Our question concerns TiSi (Pnma): what pressure brings its shortest interatomic distance to 2.369 Å, give or take 0.002 Å? To find out, we run r2SCAN calculations in the unnamed plane-wave code. Keep in mind that runs are available only at -2, -1, 0, 0.3, 0.7, 3, 5, 7.5 and 10 GPa, so the answer has to be one of these values.

At 0 GPa, where we start, the calculation gives 2.390 Å. Since the value is too high and pressure usually brings the atoms closer together, there is no need to test settings on the other side. The next run, at 0.3 GPa, produces 2.389 Å. Fitting a straight line through the last two runs, we expect the target at about 6.30 GPa, so the next run is at 7.5 GPa, the nearest possible setting. It gives 2.360 Å. A linear estimate from the last two runs puts the target at roughly 5.27 GPa. The nearest setting available is 5 GPa, which gives 2.370 Å. This meets the target of 2.369 Å within the tolerance, and the search is complete.